Calculations with PBE in CP2K 2026.2 are used to find the biaxial strain in the (0001) plane at which Hf3CN2 (P-3m1) has a mean nearest-neighbour distance of 2.2611 Å, within 0.0020 Å. Runs are restricted to -1.6, -0.8, 0, +0.8 and +1.6 %.

The search is started at 0 %, where 2.2641 Å is obtained.

Because stretching a crystal usually moves its atoms apart, and the value so far is too high, the search was moved to -0.8 %. A value of 2.2563 Å was found. Neither -0.8 % nor 0 % gives a result within the tolerance, although the target of 2.2611 Å lies between them and no setting exists between the two. The best of them is 0 %, at 2.2641 Å. A straight line between their results meets 2.2611 Å at about -0.31 %.